# Finding the strain along [1-100] under uniaxial stress that gives Nb2W2SeS7 (P3m1) a chosen transverse strain

For Nb2W2SeS7 (P3m1), the transverse strain depends on strain along [1-100] under uniaxial stress. Which value gives -0.269 %, within 0.060 %? PBE+D3(BJ) calculations in GPAW 26.7.0 decide. Only a limited set of settings is available. It consists of -3, -1.5, +1.5 and +3 %.

The first run, at -1.5 %, gives 0.297 %.

Here the result is too high. It is known that a crystal that is stretched in one direction usually shrinks across it. Following this, we try +1.5 %. It yields -0.268 %. It meets the tolerance. In total the search took two runs.